Searching films with (100) faces for a target ionisation energy

The task is to find, among 9 films with (100) faces, the one with an ionisation energy of 4.064 eV within 0.090 eV. Calculations with HISS in the unnamed code treat the candidates one by one. A separate method, HSE06, supplies the relaxed crystal structures used here. The table below lists the band gap for each candidate, taken from earlier calculations.

```
candidate        crystal structure    film  band gap (eV)
SrB2C2(100)                 I4/mcm  10.8 Å          2.047
CdSn4Se5(100)                 I4/m   9.3 Å          1.167
Sr2TiO4(100)                I4/mmm   7.7 Å          4.347
Mg2ZnCdSe4(100)              I-42m  14.8 Å          1.817
InAg2BS4(100)                  I-4   8.3 Å          2.607
TaZn2N3(100)                Cmc2_1  14.6 Å          3.978
Sr2MgSb2(100)               Cmc2_1   4.7 Å          1.107
BaY2NiO5(100)                 Immm   5.6 Å          3.656
SrAlGaSe4(100)              P4/nbm   7.7 Å          3.829
```

Among films with (100) faces, a larger band gap mostly goes with a higher ionisation energy, according to earlier results. The search uses this to choose candidates.

The search starts with TaZn2N3(100), whose ionisation energy comes out at 6.606 eV.

That is too high, so the next candidate has a smaller band gap: Sr2MgSb2(100), with a band gap of 1.107 eV. It gives 4.077 eV.

The crystal therefore fits the target, which ends the search.